Finding the share of In replaced by Ga that gives AlIn3O6 (R3) the wanted density

We look for the share of In replaced by Ga that brings the density of AlIn3O6 (R3) to 6.542 g/cm³, with a tolerance of 0.060 g/cm³. The calculations use LDA as implemented in Quantum ESPRESSO. The choice is restricted to the settings 0, 33.3, 66.7 and 100 %, since runs are possible at these values only.

The search begins at 0 %, with a result of 6.948 g/cm³.

Next came 33.3 %, which gave 6.665 g/cm³. It was chosen because the first run, made at the outermost setting, had produced a value that was too high, leaving only the settings on one side.

Going the right way, but not yet far enough, we take the next run at 100 % and obtain 6.011 g/cm³.

Because the target sits between the values at 33.3 % and 100 %, we choose 66.7 % next and obtain 6.362 g/cm³.

Settings 33.3 % and 66.7 % are neighbours, and the target of 6.542 g/cm³ lies between their results. Both are outside the tolerance, so the search ends here without success. Of the two, 33.3 % is closer, at 6.665 g/cm³. Joining the two results with a straight line suggests the target would be reached at about 47 %.